# Locating the wanted shear modulus among crystals that contain nitrogen

The search covers 13 crystals that contain nitrogen and looks for a shear modulus of 164.07 GPa within 4.00 GPa. Each candidate is calculated in turn with r2SCAN in the unnamed plane-wave code. The following formation energies come from earlier calculations on the candidates.

\begin{tabular}{lrr}
\hline
candidate & structure & formation energy (eV/atom) \\
\hline
Hf2TaC2N & P-3m1 & -1.3264 \\
Sc4AlInN6 & Cmmm & -1.5903 \\
Si3N4 & I-43d & -1.1826 \\
ZrHfTi2N4 & P4mm & -1.8893 \\
TiNb3C2N2 & P-6m2 & -1.0776 \\
ScGa2N3 & Imm2 & -0.9919 \\
YGaN2 & P4/mmm & -0.7924 \\
Al3PN2 & P3m1 & -0.9888 \\
Zr2HfCN2 & P-3m1 & -1.6848 \\
Si3Ge3N8 & C2 & -0.6425 \\
GaIn3N4 & P3m1 & -0.1759 \\
Nb4Si2CN & P-3m1 & -0.7032 \\
YScAlN3 & C2/c & -1.6395 \\
\hline
\end{tabular}

Within crystals that contain nitrogen, candidates with a higher formation energy have mostly shown a lower shear modulus in earlier results, which directs the selection.

Si3Ge3N8 comes first and gives 136.12 GPa.

Since the value is too low, the next candidate is Al3PN2, whose formation energy is lower (−0.9888 eV/atom). Result: 74.06 GPa.

For Al3PN2, the result moved the wrong way despite its formation energy, so the rule of thumb is not exact. The search goes on. To raise the result, ZrHfTi2N4 is tried, with a lower formation energy of −1.8893 eV/atom. It gives 167.24 GPa.

With this crystal the target 164.07 GPa is met, and the search ends after three runs.